Searching crystals that contain boron for a target effective hole mass

We look among 12 crystals that contain boron for one with an effective hole mass of 0.35 mₑ, to within 0.05 mₑ. Each candidate is calculated separately with LDA in Quantum ESPRESSO 7.5. Before these calculations, all structures had been relaxed with PBEsol. Earlier calculations give the following values of band gap for the candidates:

| candidate | structure | band gap (eV) |
|---|---|---|
| AlGa2B3N6 | P31m | 3.72 |
| B6SbAsP4 | C222 | 0.74 |
| Ga3BP4 | P-43m | 1.12 |
| Al2InB3N6 | P3m1 | 0.73 |
| LiSiBS4 | I-4 | 2.85 |
| YSc3B4O12 | R32 | 4.51 |
| ScBO3 | R-3c | 4.18 |
| YBO3 | cubic perovskite | 3.10 |
| LiBC | P6_3/mmc | 0.79 |
| Al2GaBN4 | I-4 | 3.02 |
| Al2GaB3N6 | P31m | 3.89 |
| B2CS | R3m | 0.79 |

In earlier results for crystals that contain boron, candidates with a larger band gap mostly showed a larger effective hole mass. That trend guides the selection here.

The first candidate is ScBO3, and its effective hole mass comes out at 1.63 mₑ. That is above the target, so the next candidate should have a smaller band gap: Ga3BP4, whose band gap is 1.12 eV. It gives 0.32 mₑ. Ga3BP4 meets the target with 0.32 mₑ.